**A search over the thickness of a film with (100) faces for a given mean nearest-neighbour distance of GaAg2BS4 (I-4)**

For GaAg2BS4 (I-4), the question was which thickness of a film with (100) faces would bring the mean nearest-neighbour distance to 2.0940 Å, within 0.0010 Å. Runs with r2SCAN in the unnamed plane-wave code were made to settle it. Calculations were limited to the settings 5.5, 8.2, 11 and 13.7 Å.

At 11 Å, the first calculation gave 2.1246 Å. Too high, but one run alone did not reveal which way to move. A run at 5.5 Å followed and gave 2.0936 Å. This fell within the tolerance, so the search was complete after two runs.